For ZnCdSeS (P3m1), the biaxial strain in the (0001) plane giving a maximum zone-centre phonon frequency without LO shift of 284.17 cm⁻¹ within 0.50 cm⁻¹ is sought through PBE calculations in VASP 6.6.1. Runs are available at -1, 0, +1 and +2 % and at no intermediate values.

Starting from 0 %, the result is 280.61 cm⁻¹. The value falls short of the target. Since a single run gives no direction, we try -1 % next, obtaining 284.30 cm⁻¹.

Agreement with the target of 284.17 cm⁻¹ is within the tolerance, which concludes the search after two runs. The interpolated setting for exactly 284.17 cm⁻¹ is about -0.96 %.